The aim here is to find at which share of K replaced by Cs the lattice parameter c of KLaS2 (R-3m) comes to 23.795 Å, within 0.100 Å. I answer this with PBEsol calculations in VASP. Calculations can be carried out only at the following settings: 0, 33.3, 66.7 and 100 %.

The first run, at 33.3 %, gave 22.533 Å. The result is too low, but one point cannot show the direction of change, so I added a run at 100 %. This gave 23.792 Å. With this value inside the tolerance, I stopped the search after two runs in total.